Question: which of the 13 crystals that contain sulfur has a formation energy of -1.331 eV/atom, within 0.030 eV/atom? I calculate the formation energy with PBE+D3 in SIESTA, one candidate at a time. The candidates with their known mean atomic mass:

| candidate | mean atomic mass (u) |
|---|---|
| MgHgS2 (P-4m2) | 72.3 |
| Hg8Te2Se3S3 (P3m1) | 137.1 |
| Cd3HgSeS3 (Pm) | 89.1 |
| In8Te3Se3S2 (Pm) | 100.1 |
| Ba3In2S3O3 (Imm2) | 71.4 |
| Zn5CdSeS5 (P3m1) | 56.5 |
| CdHgSeS (R3m) | 106.0 |
| Zn3HgTeS3 (Cm) | 77.6 |
| Cd7Se2S5 (I-4m2) | 78.9 |
| MgZnCd2S4 (P222_1) | 55.3 |
| CdSO4 (Pmn2_1) | 34.7 |
| Cd2HgS3 (P6_3mc) | 86.9 |
| Cd6TeSeS4 (R3) | 84.1 |

Earlier results for crystals that contain sulfur show that those with a higher mean atomic mass mostly have a higher formation energy. I use this to choose the next candidate.

1. The first crystal I calculate is Cd2HgS3, with a formation energy of -0.709 eV/atom.
2. Too high, so next a crystal with a lower mean atomic mass: MgZnCd2S4, at 55.3 u. It gives -0.971 eV/atom.
3. That is above the target. I move to a lower mean atomic mass and take CdSO4 (34.7 u), which gives -1.337 eV/atom.

That is the one. I stop here.